The aim was to find the pressure at which the lattice parameter c of Ta2ZnO6 (C2/m) reached 6.1882 Å, within 0.0200 Å. This was answered with CHGNet 0.3.0+D3(BJ) calculations in the chgnet package. Runs were possible only at the following settings: 0, 5, 10, 15 and 20 GPa.

At 0 GPa, the first run gave 6.5229 Å.

So far the value had been too high. It is known that pressure usually shortens the lattice parameters. On that basis 5 GPa was chosen next, and it gave 6.4117 Å.

The last two runs, joined by a straight line, met the target near 15.0 GPa. The next run used 15 GPa, as near as was available, and gave 6.1834 Å.

The result fell within the tolerance, and no further runs were needed.